The goal is a c-axis Drude plasma energy of 3.668 eV for RuO2 (rutile), with a tolerance of 0.005 eV, and the setting we vary is the strain along [001] under uniaxial stress. Each run is a PBEsol calculation in Quantum ESPRESSO. We can only run the calculation at a fixed set of settings, namely -1, -0.5, 0, +0.5 and +1 %.

We start at -1 % and get 3.693 eV. So the opening run was at the edge of the range, and it gave too high a value. There is no room to go further out, which means every remaining candidate is on one side. We take -0.5 % next and get 3.692 eV. That went the right way without reaching the target. Going further, to 0 %, gives 3.666 eV. That meets the target of 3.668 eV within the tolerance. The search took three runs in total. For exactly 3.668 eV, interpolation between the runs gives a setting of about -0.038 %.